Which of 14 crystals of four elements has a minimum direct gap of 1.17 eV, within 0.10 eV? We calculate the minimum direct gap one candidate at a time with PBE in VASP 6.6.1.

Known values of the formation energy, taken from earlier calculations, are given for all candidates in the table.

```
candidate           formation energy (eV/atom)
LaYAl2O6 (Pm)                            -3.06
CaLi3MnP3 (R-3)                          -0.64
Mg2Hg3SeS4 (R3m)                         -0.61
Na2TaNbS6 (R3)                           -0.91
LuYSc2O6 (R32)                           -3.42
HfGeN2O (Cc)                             -1.28
HfGe2SnO8 (Cm)                           -2.04
CsScHf2O6 (P4/mmm)                       -2.90
Zn3CdTe3S (Pm)                           -0.50
MgPbC2N4 (C2/m)                          -0.26
LiAgSO4 (P6_3)                           -1.35
Al2GaInSb4 (P-42m)                       -0.14
Nb2MnCoSb2 (R3m)                         -0.32
Mg2PbSeS2 (P3m1)                         -0.97
```

The choice is guided by earlier results for crystals of four elements: where the formation energy is higher, the minimum direct gap is mostly smaller.

We start with CaLi3MnP3, which gives 0.54 eV. Below target, so we choose a lower formation energy. HfGeN2O (-1.28 eV/atom) gives 3.34 eV. The linear estimate from the last two results is a formation energy of about -0.78 eV/atom. Na2TaNbS6, with -0.91 eV/atom, is nearest among those left and gives 1.04 eV. A straight line through the last two results puts the target at a formation energy of about -0.93 eV/atom. Of the candidates left, Mg2PbSeS2 comes nearest with -0.97 eV/atom, and it gives 1.72 eV. In short, no crystal was found for the target of 1.17 eV after four runs. Judging by the results and the search rule, the formation energy should lie between -0.97 eV/atom and -0.91 eV/atom, and no candidate left untried lies there. The closest so far is Na2TaNbS6's 1.04 eV.